### A target mean nearest-neighbour distance among crystals of space group R-3m

Using the unnamed code with r2SCAN, we calculate the mean nearest-neighbour distance of 11 crystals of space group R-3m one at a time until one comes within 0.040 Å of 2.335 Å. We already know the mean atomic mass of each candidate, collected in the table below.

<table>
<tr><th>candidate</th><th>mean atomic mass (u)</th></tr>
<tr><td>Ca2Pd3Ge</td><td>79</td></tr>
<tr><td>Al2NiB6</td><td>20</td></tr>
<tr><td>TaNiSi4</td><td>59</td></tr>
<tr><td>Al2HgSe2</td><td>82</td></tr>
<tr><td>Pb4SeS3</td><td>125</td></tr>
<tr><td>Pb4TeS3</td><td>132</td></tr>
<tr><td>ZnNiSe2</td><td>71</td></tr>
<tr><td>Y2GaInN4</td><td>52</td></tr>
<tr><td>Cs4GeSnI12</td><td>125</td></tr>
<tr><td>Sr3V2O8</td><td>38</td></tr>
<tr><td>GaIn3Cd2O8</td><td>55</td></tr>
</table>

Earlier work on crystals of space group R-3m suggests a helpful rule for them: where the mean atomic mass is higher, the mean nearest-neighbour distance is mostly larger as well. This guides the choice.

First up is Pb4SeS3, which gives 3.003 Å. Too high, so a lower mean atomic mass is called for. The next choice is ZnNiSe2, at 71 u, and it yields 2.529 Å. A straight line through the last two results puts the target at a mean atomic mass of about 49 u. Of the remaining candidates, Y2GaInN4 (52 u) comes closest, and it gives 2.322 Å. That makes it the crystal the search was after, and it ends after three runs.